### Locating the pressure at which TiN (rock salt) reaches a target change in volume per atom

This section determines the pressure that gives TiN (rock salt) a change in volume per atom of -2.984 %, within 0.100 %, from GFN1-xTB calculations in tblite. The available settings are limited to 2.5, 5, 7.5 and 10 GPa.

We start at 10 GPa and obtain -3.875 %. The result at the extreme setting lies below the target, which leaves settings on a single side. Of these, 5 GPa is the next to run, and it returns -2.018 %. A straight line through the last two runs reaches the target at about 7.6 GPa. The nearest available setting is 7.5 GPa, which gives -2.945 %. This lies within the tolerance of the target, and the search ends here.